**A target density of states near the Fermi level among crystals that contain cobalt**

Which of 11 crystals that contain cobalt has a density of states near the Fermi level of 0.45 states/eV per atom, within 0.04 states/eV per atom? We calculate the density of states near the Fermi level for one candidate at a time, with LDA in SIESTA. We already know the mean nearest-neighbour distance of every candidate from earlier calculations. Here they are.

| candidate | structure | mean nearest-neighbour distance (Å) |
|---|---|---|
| CoSi | CsCl type | 2.37 |
| CoNiPd2 | Pmmm | 2.57 |
| CoPtO2 | R-3m | 1.90 |
| LiGa2Co | Heusler | 2.48 |
| ZrCoSi2 | Pmn2_1 | 2.40 |
| HfNbCo4Si4 | Cmmm | 2.31 |
| CoRuMo4 | R-3m | 2.46 |
| Mn2CoSb | F-43m | 2.54 |
| CoCu2 | fluorite | 2.31 |
| CoNiB2 | I-4m2 | 1.91 |
| CoNiSiGe | Pmc2_1 | 2.27 |

For crystals that contain cobalt, earlier results link the two properties: when the mean nearest-neighbour distance is larger, the density of states near the Fermi level is mostly higher. We choose candidates with this in mind. First we calculate CoNiSiGe. We get 0.34 states/eV per atom. We need a higher value, so we move to a larger mean nearest-neighbour distance. HfNbCo4Si4 has 2.31 Å and gives 0.47 states/eV per atom. This is within the tolerance of the target, and the search stops after two runs.